## Finding the biaxial strain in the (11-20) plane at which AlFeBi2O6 (R3) reaches a target density

Target: a density of 7.936 g/cm³ ± 0.010 g/cm³ for AlFeBi2O6 (R3). Runs with MACE-MPA-0 in MACE vary the biaxial strain in the (11-20) plane until the target is met. Runs are possible only at 0, +0.8, +1.6 and +2.4 %.

The first try uses 0 % and yields 8.021 g/cm³.

The current result is too high. It is known that stretching a crystal usually lowers its density. This points to +0.8 %, which gives 7.934 g/cm³.

This meets the target of 7.936 g/cm³ within the tolerance, and the search stops.

By interpolation between the runs, exactly 7.936 g/cm³ would lie near +0.782 %.